Searching crystals that contain gallium for a target maximum zone-centre phonon frequency without LO shift

Which of 12 crystals that contain gallium has a maximum zone-centre phonon frequency without LO shift of 360.1 cm⁻¹, within 10.0 cm⁻¹? We compute the maximum zone-centre phonon frequency without LO shift one candidate at a time with PBEsol in the unnamed plane-wave code.

Listed below is the mean atomic mass of each candidate, already known:

| candidate | structure | mean atomic mass (u) |
|---|---|---|
| Ga5SbAs2P2 | Imm2 | 68.2 |
| AlGaIn2O6 | R3 | 42.2 |
| Ga5InP6 | Cm | 54.1 |
| Ca3GaO | Pm-3m | 41.2 |
| Ga2AsN3 | Imm2 | 42.7 |
| GaCuS2 | R-3m | 49.3 |
| GaCu3N | Pm-3m | 54.9 |
| Ga2InAsP2 | Imm2 | 65.2 |
| AlGa2C2 | I4/mmm | 38.1 |
| AlGaInSb3 | Imm2 | 96.1 |
| GaInN2 | P-4m2 | 53.1 |
| Y2ScGaN4 | R3m | 43.6 |

Earlier results show that, for crystals that contain gallium, the maximum zone-centre phonon frequency without LO shift is mostly lower when the mean atomic mass is higher. This guides which candidate comes next.

The search begins with Ga5InP6, at 385.2 cm⁻¹. Too high. Next is GaCu3N, with the higher mean atomic mass of 54.9 u, giving 519.8 cm⁻¹. The result for GaCu3N went against the expected trend, so factors besides the mean atomic mass matter. The search goes on. Since the value is too high, we pick Ga5SbAs2P2 with its higher mean atomic mass (68.2 u) and obtain 346.1 cm⁻¹. By a straight line through the last two results, the target lies at a mean atomic mass of about 67.1 u. The closest remaining crystal, Ga2InAsP2 (65.2 u), gives 363.9 cm⁻¹. That matches 360.1 cm⁻¹ within tolerance, and this crystal is the one looked for, found after four runs.